**Selecting among point defects in crystals that contain aluminium by maximum gap near the Fermi level**

The search covers 14 point defects in crystals that contain aluminium, looking for a maximum gap near the Fermi level of 2.955 eV with a tolerance of 0.100 eV. Each candidate is calculated separately with r2SCAN in the unnamed code. Values of the distance to the site's neighbours, known from earlier calculations, are given for each candidate in the table below.

```
candidate,crystal structure,defect,mean distance to neighbours (Å)
Al3In3Sb5As,Pmm2,"Ga-doped, cell of 24 atoms",2.597
LuScAl2O6,P-3m1,"Cl-doped, cell of 30 atoms",2.188
Al4Ga3P7,R3m,"Pb-doped, cell of 42 atoms",2.667
AlHO2,Pa-3,"P-doped, cell of 32 atoms",1.770
BaLaAlS4,P2_1/m,"Gd-doped, cell of 28 atoms",2.847
Al2O3,Pbcn,"Pb-doped, cell of 40 atoms",2.242
LaAlO3,R-3c,7.14% Ni,1.941
AlIn3P4,P-42m,"25% Se, −2.4% biaxial strain in the (001) plane",2.663
AlGaIn2As2P2,Fmm2,"Pb-doped, cell of 32 atoms",2.733
AlAgS2,P3m1,"Cd-doped, cell of 36 atoms",2.661
ZnAl2O4,spinel,"P-doped, cell of 28 atoms",2.262
AlN,wurtzite,"Li-doped, cell of 72 atoms",2.057
Al3BN4,Cmc2_1,"Ge-doped, cell of 64 atoms",1.871
AlGa2Sb3,C222_1,12.5% Mg,2.758
```

Within point defects in crystals that contain aluminium, those with a larger distance to the site's neighbours have mostly shown a smaller maximum gap near the Fermi level in earlier results, and the selection follows this rule.

The first candidate is AlGa2Sb3 with 12.5% Mg, with a maximum gap near the Fermi level of 0.714 eV. This is too low, so a crystal with a smaller distance to the site's neighbours is next: Cl-doped LuScAl2O6, with 2.188 Å. It gives 4.258 eV. With the result above the target, the search moves to a larger distance to the site's neighbours and takes Ga-doped Al3In3Sb5As (2.597 Å), which gives 0.686 eV. Following a straight line through the two latest results, the target lies at a distance to the site's neighbours near 2.337 Å, so P-doped ZnAl2O4 (2.262 Å), the nearest remaining candidate, is tried and gives 2.234 eV. With the result below the target, the search moves to a smaller distance to the site's neighbours and takes Pb-doped Al2O3 (2.242 Å), which gives 3.002 eV. This crystal is the one sought, which ends the search after five runs.